The question is at which strain along [001] under uniaxial stress the transverse strain of TiAlRu (Amm2) reaches −0.894 %, to within 0.090 %. We answer it by calculation with PET-OMAD-S in UPET 0.3.1. It is worth stating the constraint explicitly: the only settings available for runs are -3, -1.5, +1.5 and +3 %.

A first run at −1.5 % yields 0.487 %. The value so far is too high. Since a crystal that is stretched in one direction usually shrinks across it, the next setting should lie on the side this indicates, and so we take +1.5 %, which gives −0.456 %. Treating the last two runs as lying on a straight line, the target falls at about +2.9 %. At +3 %, the nearest available setting, we find −0.898 %. That meets the tolerance, and we can stop after three runs.